## Searching crystals that contain titanium for a given density

We're looking among 16 crystals that contain titanium for one with a density of 10.31 g/cm³, to within 0.20 g/cm³. We work through them one by one, using MACE-MPA-0 in MACE. We start from the mean atomic mass of each candidate, which is already known:

```
candidate            mean atomic mass (u)
BaSrTiSnO6 (I-4)                    48.75
TiCo4W (R-3m)                       77.91
Ti2Pb2P3Cl3 (P-6m2)                 70.94
TiSi2SnO8 (Pm)                      29.23
Pr2TiAlO6 (R-3)                     45.27
Ti6GaBSb (P-6)                      54.39
Zr2TiTa5Si4 (Cmm2)                 103.95
TiGe3O8 (P-43m)                     32.81
Ti4SN4O (Cm)                        29.56
Ti3WC4 (R-3m)                       46.94
TiPb2C3 (P3m1)                      83.05
Ba2SrTi3O9 (P-3m1)                  43.32
LaTiSeO2 (P4/mmm)                   59.55
TiWSi4 (Cmmm)                       57.34
LiTiO2 (P4/mmm)                     21.70
Ti3Co2Ni2Si5 (Pmm2)                 43.27
```

So to pick the next candidate, we lean on what earlier results show for crystals that contain titanium: those with a higher mean atomic mass mostly have a higher density.

First up is Ti3Co2Ni2Si5: 5.08 g/cm³.

This is too low. A crystal with a higher mean atomic mass is next. This is Zr2TiTa5Si4, with a mean atomic mass of 103.95 u. It gives 10.24 g/cm³.

This one meets the target of 10.31 g/cm³ within the tolerance, which makes it the crystal we were after.